Target: an elastic constant C44 of 60.9 GPa, within 5.0 GPa. Candidates: 8 crystals of two elements. Method: optB88-vdW in CP2K 2026.2, one calculation at a time.

The table lists the mean nearest-neighbour distance of each candidate. The values come from earlier calculations.

```
candidate    structure  mean nearest-neighbour distance (Å)
TaAs         rock salt                               2.6424
ZrZn         CsCl type                               2.8978
YH2           fluorite                               2.2383
GaN        zinc blende                               1.9775
AuI           P4_2/ncm                               2.7088
LaS          rock salt                               2.9487
WP             WC type                               2.4746
NiSi2         fluorite                               2.3680
```

In crystals of two elements, the elastic constant C44 is mostly lower where the mean nearest-neighbour distance is larger. Earlier results show this, and we use it to choose.

For GaN, the first candidate, the calculation gives 142.0 GPa. The result is above the target. So the next pick is WP, with a larger mean nearest-neighbour distance of 2.4746 Å. It gives 166.6 GPa. The result for WP moved away from the target. This goes against the rule of thumb. So the mean nearest-neighbour distance is not all that counts. The search goes on. Since the result is too high, the next candidate has a larger mean nearest-neighbour distance. This is LaS, with 2.9487 Å. Its result: 17.9 GPa. From the last two results, a straight line gives a mean nearest-neighbour distance of about 2.8116 Å. The candidate ZrZn, at 2.8978 Å, is nearest. It gives 62.8 GPa. This meets the target: ZrZn, with 62.8 GPa. It took four runs.